The biaxial strain in the (100) plane is varied until the density of Ti3TaSi2Ge2 (Pmmm), calculated with MACE-MPA-0 in MACE 0.3.16, lies within 0.010 g/cm³ of 7.108 g/cm³. Calculations are available only at -4.5, -3, -1.5 and 0 %.

The first run, at 0 %, gives 6.923 g/cm³.

So far the result is too low, and stretching a crystal usually lowers its density. The search therefore continues with −3 %, giving 7.107 g/cm³. This is within the tolerance, so the search ends after two runs.